**A wanted minimum direct gap and where to find it among crystals that contain oxygen**

The question is which of 11 crystals that contain oxygen has a minimum direct gap of 1.06 eV within 0.20 eV. To answer it, we calculate the minimum direct gap with PBE in Quantum ESPRESSO, taking the candidates one by one.

From earlier calculations we already know the mean nearest-neighbour distance of each candidate, as listed in the following table.

```
candidate,mean nearest-neighbour distance (Å)
SrTi2SnO6 (Amm2),1.9760
NbCuO3 (R-3c),1.9971
SiO2 (P1),1.6279
TiSnO4 (I4_1md),1.9825
Li2PbO2 (C2/c),1.9061
KSrHfBiO6 (F-43m),2.2528
Zn2Hg2PbO5 (C2/m),2.1449
Na2H2SO (Pm),1.5525
SnSiO4 (Ima2),1.7314
CsBe2BO3F2 (R32),1.6402
GeSnO4 (F-43m),1.7694
```

Since earlier results for crystals that contain oxygen mostly pair a larger mean nearest-neighbour distance with a smaller minimum direct gap, we can use the mean nearest-neighbour distance to steer the search among these candidates.

1. The search opens with SnSiO4, whose calculated minimum direct gap is 2.39 eV.
2. This is too high, so a crystal with a larger mean nearest-neighbour distance is chosen next: SrTi2SnO6, with a mean nearest-neighbour distance of 1.9760 Å. It gives 1.86 eV.
3. As the last result is too high, we pick Zn2Hg2PbO5, whose mean nearest-neighbour distance of 2.1449 Å is larger, and find 1.14 eV.

The result lies close enough to the target of 1.06 eV, and this crystal is therefore the one sought.